Pressure as a means to set the density of SrTiO3 (cubic perovskite)

At which pressure does the density of SrTiO3 (cubic perovskite) come to 5.466 g/cm³, within 0.020 g/cm³? This is answered with rigid-ion Morse in LAMMPS 22 Jul 2025. The calculations cover only the settings 0, 4, 8, 12 and 16 GPa.

Starting at 0 GPa, the value is 5.048 g/cm³. The result so far is too low. Since pressure raises the density, the next setting is 4 GPa. It gives 5.162 g/cm³. A linear estimate from the last two runs puts the target near 14.7 GPa. The closest available setting is 16 GPa, which gives 5.460 g/cm³. This lies close enough to the target of 5.466 g/cm³. The search stops after three runs.